### Search for the pressure at which NiPtSiGe (Pm) reaches a target lattice parameter a

For NiPtSiGe (Pm), the pressure is varied until the lattice parameter a is 5.4041 Å within 0.0040 Å. All runs use PET-OMAD-S in UPET. The settings open to calculation are 0, 2.5, 5 and 7.5 GPa, and no others.

At 5 GPa the result is 5.4166 Å. The current value is too high. It is known that pressure usually shortens the lattice parameters. The next setting is therefore 7.5 GPa, giving 5.3953 Å. No setting meets the tolerance. The target of 5.4041 Å lies between the results for the neighbouring settings 5 GPa and 7.5 GPa, but neither is close enough. The closer is 7.5 GPa, with 5.3953 Å. A straight line between the two reaches the target at about 6.5 GPa.